Our target is an elastic constant C12 of 82.96 GPa, with a tolerance of 3.00 GPa, somewhere among 12 crystals that contain neodymium. We calculate the candidates one by one with PET-OMat-S in UPET 0.3.1. The table below lists the mean nearest-neighbour distance of every candidate, as known from earlier calculations.

```json
[
  {"candidate": "NdMo6Te8", "structure": "R-3", "mean nearest-neighbour distance (Å)": 2.76},
  {"candidate": "NdFeAgSi3", "structure": "P-6m2", "mean nearest-neighbour distance (Å)": 2.58},
  {"candidate": "NdFeS3", "structure": "cubic perovskite", "mean nearest-neighbour distance (Å)": 2.46},
  {"candidate": "LaNdCrGa6", "structure": "F-43m", "mean nearest-neighbour distance (Å)": 2.67},
  {"candidate": "LaNdBi2", "structure": "R-3m", "mean nearest-neighbour distance (Å)": 3.29},
  {"candidate": "NdAlO3", "structure": "R-3c", "mean nearest-neighbour distance (Å)": 2.01},
  {"candidate": "NdNiO3", "structure": "cubic perovskite", "mean nearest-neighbour distance (Å)": 2.07},
  {"candidate": "LiNd2AgBi4", "structure": "P-4m2", "mean nearest-neighbour distance (Å)": 3.12},
  {"candidate": "LiNdMgHg", "structure": "F-43m", "mean nearest-neighbour distance (Å)": 3.16},
  {"candidate": "LaNdH6", "structure": "R-3m", "mean nearest-neighbour distance (Å)": 2.36},
  {"candidate": "Sr2NdIn", "structure": "Heusler", "mean nearest-neighbour distance (Å)": 3.66},
  {"candidate": "KNdMgHg", "structure": "F-43m", "mean nearest-neighbour distance (Å)": 3.43}
]
```

Among crystals that contain neodymium, a larger mean nearest-neighbour distance has mostly gone with a lower elastic constant C12 in earlier results, and the search uses this to choose the next candidate.

1. The first candidate is LaNdCrGa6, and its elastic constant C12 comes out as 29.41 GPa.
2. The result is below the target. We move to a crystal with a smaller mean nearest-neighbour distance, NdAlO3 at 2.01 Å, and obtain 118.59 GPa.
3. From a straight line through the last two points, the target should lie near a mean nearest-neighbour distance of 2.27 Å. Among the remaining candidates, LaNdH6 (2.36 Å) is closest, and it yields 49.24 GPa.
4. Fitting a straight line to the last two results places the target at a mean nearest-neighbour distance of about 2.19 Å. NdNiO3, at 2.07 Å, is the closest of those left, and its result is 84.84 GPa.

Its result is within the tolerance, so the search stops here with this crystal as the answer.